For WP (WC type), the density of states near the Fermi level should come to 0.598 states/eV per atom, within 0.020 states/eV per atom. Calculations with PW91 in VASP determine the thickness of a film with (11-20) faces needed. All structures were taken after a relaxation with PBEsol. Calculations are available only at the following settings: 4.8, 6.4, 8 and 9.6 Å.

The first run, at 8 Å, gives 0.714 states/eV per atom.

Since the result is too high and one run cannot tell the direction, a second run follows at 6.4 Å. It gives 0.593 states/eV per atom.

Here the result meets the tolerance, and the search ends.